This search asks at which strain along [001] under uniaxial stress Si7Ge (Pm) reaches a uniaxial stress of 2.322 GPa, within 0.400 GPa. VASP 6.6.1 with r2SCAN supplies the values. The available runs use -2.4, -1.2, +1.2 and +2.4 %, and nothing lies in between.

At +2.4 %, the first calculation yields 4.197 GPa. At this point the value is too high. The next run uses −1.2 %, because more stretching needs more tensile stress, and it gives −2.158 GPa. From a straight line through the last two points, the target lies at about +1.3 %. The nearest setting, +1.2 %, gives 2.127 GPa. This lies within the tolerance, so the search stops after three runs.

All runs from the steps above appear in the table below, in the sequence in which they take place.

| strain (%) | uniaxial stress (GPa) |
|---|---|
| 2.4 | 4.197 |
| −1.2 | −2.158 |
| 1.2 | 2.127 |